**Matching a wanted formation energy within a set of crystals that contain titanium**

Here we search 10 crystals that contain titanium for a formation energy of -0.71 eV/atom, allowing 0.07 eV/atom. The calculations use r2SCAN in GPAW and treat one candidate at a time. The table below summarizes the mean nearest-neighbour distance of each candidate, taken from earlier calculations.

| candidate | mean nearest-neighbour distance (Å) |
|---|---|
| HfTi3Si2Ge2 (Pmmm) | 2.631 |
| HfTi3Si4Ge4 (C2) | 2.576 |
| SrCaTi2O6 (Fm-3m) | 2.105 |
| TiAl6W (Cmmm) | 2.683 |
| ZrTiNb4Si12 (P2) | 2.571 |
| LaTiTeO2 (P4/mmm) | 2.380 |
| TiZnCu2Se4 (I-42m) | 2.420 |
| TiVGe4 (F222) | 2.588 |
| Ti3Pt (Pm-3n) | 2.588 |
| Ti3Nb2Cu5 (P3m1) | 2.646 |

To choose among the candidates, we use a trend seen in earlier results for crystals that contain titanium: those with a larger mean nearest-neighbour distance mostly show a higher formation energy.

The first candidate is HfTi3Si4Ge4, and its formation energy comes out as -0.43 eV/atom.

The result is above the target. We therefore choose a candidate with a smaller mean nearest-neighbour distance, namely ZrTiNb4Si12 at 2.571 Å, and obtain -0.53 eV/atom.

We are above the target, and a crystal with a smaller mean nearest-neighbour distance comes next: TiZnCu2Se4, at 2.420 Å. Its result is -0.72 eV/atom.

The value for TiZnCu2Se4, -0.72 eV/atom, lies within the tolerance, and we stop after three runs.